Using r2SCAN+D3(BJ) in GPAW, runs at several settings of the biaxial strain in the (0001) plane are made until the minimum direct gap of Ga2In2Se3S (P3m1) lies within 0.02 eV of 1.01 eV. Before these calculations, all structures had been relaxed with PBE+D3(BJ). The available settings are limited to -1.5, -1, -0.5 and 0 %.

The search begins at 0 %, with a result of 0.82 eV. The value from the first run, at the end of the range, is too low. The search therefore continues on the one remaining side with -0.5 %, which yields 0.94 eV.

A straight line through the last two runs reaches the target at about -0.79 %. The nearest available setting is -1 %, which gives 1.05 eV. Between the adjacent settings -1 % and -0.5 % the result crosses 1.01 eV, but neither run is within the tolerance. Of the two, -1 % comes closest with 1.05 eV. Interpolating linearly, the target would be reached near -0.82 %.